We searched 9 crystals that contain cobalt for one with a maximum zone-centre phonon frequency without LO shift of 596.1 cm⁻¹, within 10.0 cm⁻¹, calculating the maximum zone-centre phonon frequency without LO shift of each candidate in turn with r2SCAN in the unnamed code.

We started from the mean nearest-neighbour distance of the candidates, which earlier calculations had already provided, as given below.

```
candidate    structure  mean nearest-neighbour distance (Å)
Al3CoRh           P3m1                               2.4568
Na2GaCoO4         C2/m                               2.0461
MnAlCo2        Heusler                               2.4514
GaCo         CsCl type                               2.4631
FeCo2           I4/mmm                               2.4503
TiCo2      cubic Laves                               2.4595
Al2CoAg         P4/mmm                               2.5470
NbCo6W           P-6m2                               2.4601
CoPdO2            R-3m                               1.9193
```

For crystals that contain cobalt, earlier results had shown that the mean nearest-neighbour distance and the maximum zone-centre phonon frequency without LO shift mostly moved in opposite directions, with a larger mean nearest-neighbour distance giving a lower maximum zone-centre phonon frequency without LO shift. We relied on this when choosing. We started with Al3CoRh, which gave 384.7 cm⁻¹. The result was below the target, and we moved to a smaller mean nearest-neighbour distance with Na2GaCoO4 (2.0461 Å), which gave 594.2 cm⁻¹. With this result close enough to 596.1 cm⁻¹, the search among the crystals was complete.